Among 10 crystals of space group Pm, a crystal with a mean nearest-neighbour distance within 0.01 Å of 1.98 Å is sought. Each candidate is calculated in turn with PBEsol, using VASP.

The mean atomic mass of each candidate is already known and is listed below.

```
candidate      mean atomic mass (u)
NiPdSi2                          55
Al2Ga2AsN3                       39
AlGaIn2P4                        56
CaHfHg3Pd7                      130
Zr2Hf2Nb2C3N3                    67
GaSbTe2S                         96
GaInAs2                          84
CoNi2Cu3Sn2                      76
Ni3PdSi2Sn2                      72
Ga6Sb5As                         92
```

Earlier results for crystals of space group Pm show that those with a higher mean atomic mass mostly have a larger mean nearest-neighbour distance. This trend guides the choice of candidates.

The search begins with CaHfHg3Pd7. Its mean nearest-neighbour distance is 2.67 Å. The value is too high, so we turn to Al2Ga2AsN3, whose mean atomic mass is lower at 39 u. Its result is 1.98 Å. With a result inside the tolerance, this is the crystal sought, found after two runs.